The question here is at which pressure the lattice parameter c of ZrNbGe2O8 (P-4m2) comes within 0.010 Å of 10.888 Å. I answered it with SevenNet-l3i5 calculations in SevenNet 0.13.0. I can only run the calculation at the following settings: 0, 1.5, 3, 4.5 and 6 GPa.

A first calculation at 6 GPa gives 10.650 Å. So far the value is too low. Since pressure usually shortens the lattice parameters, I moved to 4.5 GPa, which gives 10.702 Å. A straight line through the two latest runs points to about -0.9 GPa. The nearest available setting is 0 GPa, where I obtained 10.889 Å. That result lies close enough to the target of 10.888 Å, and the search stops after three runs.